Finding a crystal with a given formation energy among crystals that contain germanium

We now ask which of 12 crystals that contain germanium has a formation energy of -0.677 eV/atom, within 0.100 eV/atom, calculating the formation energy for one candidate at a time with LDA in GPAW 26.7.0.

Before starting, we list the volume per atom of each candidate, which is known from earlier calculations.

```
candidate	volume per atom (Å³)
Co2NiGe2 (P3m1)	12.2
GeSiC2 (P-6m2)	14.3
Nb3Co3Si2Ge (P-6)	13.0
GeSnS2 (Cm)	20.7
Ti3VSi2Ge2 (Pmmm)	14.1
Ge11Sn (P3m1)	23.2
ZnGeP2 (I-42d)	19.2
Ta3Si3Ge5C (P3m1)	19.2
GeSn2Se2S (P3m1)	23.2
PtGe (zinc blende)	20.8
SiGeSn2O8 (I-4)	9.8
HfGeO4 (P-4m2)	10.1
```

Earlier results for crystals that contain germanium show that those with a larger volume per atom mostly have a higher formation energy, and this guides our choice among the candidates.

Our first choice is Ta3Si3Ge5C, for which we obtain 0.409 eV/atom.

This is too high, so a crystal with a smaller volume per atom is chosen next: Ti3VSi2Ge2, with a volume per atom of 14.1 Å³. It gives -0.481 eV/atom.

If we draw a straight line through the last two results, the target falls at a volume per atom of roughly 13.0 Å³. The closest remaining candidate is Nb3Co3Si2Ge, at 13.0 Å³, which yields -0.650 eV/atom.

Since this is within the tolerance of the target, this crystal is the one we were looking for.